Screening crystals that contain aluminium by maximum zone-centre phonon frequency without LO shift

Among 14 crystals that contain aluminium, we look for one with a maximum zone-centre phonon frequency without LO shift of 381.0 cm⁻¹ within 10.0 cm⁻¹. PET-OMat-S calculations in UPET 0.3.1 handle one candidate after the other. We already know the mean atomic mass of every candidate, as the following table shows.

| candidate | mean atomic mass (u) |
|---|---|
| AlFe3Si (Pm-3m) | 44.5 |
| ZrZnAl2N4 (Pm) | 33.3 |
| Al3In2As5 (R3m) | 68.5 |
| AlPtMo6 (Pm-3) | 99.7 |
| Al2AgS4 (I4/mmm) | 41.4 |
| LuAlNiRe (F-43m) | 111.7 |
| Al2B3As5 (R3m) | 46.1 |
| Sc3AlGaN5 (Cm) | 30.2 |
| Al3CoNiCu (P4mm) | 43.7 |
| AlCo8Mo3 (R3m) | 65.5 |
| Al2PdSi2 (P-3m1) | 43.3 |
| ScAl2RuO6 (R3) | 29.6 |
| TiAl5Rh (P4/mmm) | 40.8 |
| Na2Al2SiSn (P4mm) | 41.1 |

This trend holds for crystals that contain aluminium in earlier results: as the mean atomic mass gets higher, the maximum zone-centre phonon frequency without LO shift mostly gets lower. It guides which candidate comes next.

We start with Sc3AlGaN5, whose maximum zone-centre phonon frequency without LO shift comes out as 687.8 cm⁻¹. Too high, so we choose Al3In2As5, whose mean atomic mass is higher at 68.5 u. Its result is 360.5 cm⁻¹. From a straight line through the last two points, the target lies at a mean atomic mass near 66.1 u. The nearest remaining crystal, AlCo8Mo3 at 65.5 u, returns 401.0 cm⁻¹. The results so far and the search rule suggest that the wanted crystal should have a mean atomic mass between 65.5 u and 68.5 u. No untried candidate falls in this range, so the search stops here. Across three runs, the closest value is 401.0 cm⁻¹, for AlCo8Mo3.